The aim here is to find the biaxial strain in the (001) plane at which the volume per atom of GaInAs2 (P-4m2) reaches 26.554 Å³, within 0.030 Å³. Calculations with PET-OMat-S in UPET 0.3.1 provide the answer. Because runs can only be performed at -1, -0.5, 0, +0.5 and +1 %, the question comes down to choosing among these settings.

At 0 %, the opening run comes out at 26.689 Å³. So far the result is too high. Physics offers a guide here: stretching a crystal usually gives it more volume. Following that hint, the next run uses -1 % and yields 26.407 Å³. On a linear estimate, the target lies at about -0.48 %. The nearest setting that can be used is -0.5 %, and it gives 26.551 Å³. This is within the tolerance of the target value, so no further runs are needed.